We have been determining, by calculation with PBE in VASP 6.6.1, which biaxial strain in the (0001) plane gives ZnO (wurtzite) a volume per atom of 12.60 Å³ to within 0.01 Å³. The calculations could only be carried out at 0, +0.75, +1.5 and +2.25 %, so the answer has to be read from these settings.

The first run, at 0 %, gave 12.41 Å³. The value obtained so far was too low, and since stretching a crystal usually gives it more volume, the search moved to +1.5 %, which gave 12.60 Å³. Since this is within the tolerance, the search was complete.